A search of crystals that contain zinc for a given maximum zone-centre phonon frequency without LO shift

Calculations with MACE-MPA-0+D3(BJ) in MACE 0.3.16 are used to search 8 crystals that contain zinc for one with a maximum zone-centre phonon frequency without LO shift of 887 cm⁻¹, within 20 cm⁻¹. Only one candidate is calculated at a time. The table below lists the mean nearest-neighbour distance of the candidates, taken from earlier calculations.

| candidate | structure | mean nearest-neighbour distance (Å) |
|---|---|---|
| ZnCdSiO4 | Pmma | 1.88 |
| Zn3Hg3Te5S | P3m1 | 2.65 |
| Ba2ZnB2O6 | R-3m | 1.71 |
| Mg3Zn2Hg3S8 | C2/m | 2.41 |
| ZrZnO3 | R3c | 2.02 |
| Mg2ZnCd2S5 | Imm2 | 2.43 |
| CaZn2O3 | P3m1 | 2.03 |
| MgZnI4 | P2/m | 2.87 |

Among crystals that contain zinc, a larger mean nearest-neighbour distance has mostly been found to go with a lower maximum zone-centre phonon frequency without LO shift. The choice of candidates is guided accordingly.

For ZrZnO3, taken first, the maximum zone-centre phonon frequency without LO shift comes out as 714 cm⁻¹.

The value lies below the target. A candidate with a smaller mean nearest-neighbour distance is therefore needed, and ZnCdSiO4, with 1.88 Å, is calculated, giving 875 cm⁻¹.

This crystal is therefore the one sought, and the search is ended.